We are looking among 10 crystals that contain phosphorus for one with a volume per atom of 18.0 Å³, give or take 0.6 Å³. Candidates are calculated one by one with MACE-MPA-0 in MACE. Each candidate's mean atomic mass is known beforehand and is listed here.

```json
[
  {"candidate": "AlGa2InSb3P", "structure": "Pm", "mean atomic mass (u)": 85},
  {"candidate": "ScAl2P3", "structure": "P-6m2", "mean atomic mass (u)": 32},
  {"candidate": "Ta2Cu2P3Cl3", "structure": "Amm2", "mean atomic mass (u)": 69},
  {"candidate": "Ru2AsP", "structure": "Pmc2_1", "mean atomic mass (u)": 77},
  {"candidate": "In5SbP4", "structure": "I-4", "mean atomic mass (u)": 82},
  {"candidate": "Y4P2O3", "structure": "P-6m2", "mean atomic mass (u)": 52},
  {"candidate": "LaFe2P2", "structure": "I4/mmm", "mean atomic mass (u)": 63},
  {"candidate": "In3SbP2", "structure": "I-4m2", "mean atomic mass (u)": 88},
  {"candidate": "Al2B2AsPN2", "structure": "P3m1", "mean atomic mass (u)": 26},
  {"candidate": "SrPd2AsP", "structure": "I4mm", "mean atomic mass (u)": 81}
]
```

Earlier work on crystals that contain phosphorus gives a useful rule of thumb: higher mean atomic mass, mostly larger volume per atom. That is what steers the next pick.

For the first candidate, Al2B2AsPN2, the volume per atom is 12.2 Å³. We fell short, so the next pick has a higher mean atomic mass. That is Y4P2O3, with 52 u, giving 18.5 Å³. So this is the one, and the search ends here.